**Finding the crystal among crystals that contain arsenic with the wanted formation energy**

The aim here is to find, among 12 crystals that contain arsenic, one with a formation energy of −0.37 eV/atom to within 0.06 eV/atom. Each candidate gets its own PBEsol calculation in VASP, one after the other.

Each candidate's mean atomic mass is known in advance, and the list is below.

```
candidate            mean atomic mass (u)
AlGa2As3 (Pm)                       65.20
GaSbAsN (R3m)                       70.10
Al5BAs6 (P3m1)                      49.60
GaAsO4 (P3_121)                     34.77
MgCdAsCl (P3m1)                     61.77
MgHfAs2 (I-42d)                     88.16
In4AsP3 (R3m)                       78.39
Bi3As5Te6 (Pm)                     126.22
In8As5P3 (P2)                       86.63
AlGa10InSb8As4 (P1)                 88.03
Ga2InAs3 (C222_1)                   79.84
Ca2AsBr (R-3m)                      58.75
```

Earlier results for crystals that contain arsenic show that those with a higher mean atomic mass mostly have a higher formation energy. We use this to guide the choice.

We began with Bi3As5Te6, whose formation energy comes out at −0.03 eV/atom.

The result is above the target, so the next pick has a lower mean atomic mass. That is MgHfAs2, with 88.16 u, and it gives −0.43 eV/atom.

So this is the crystal we were looking for, and the search ends after two runs.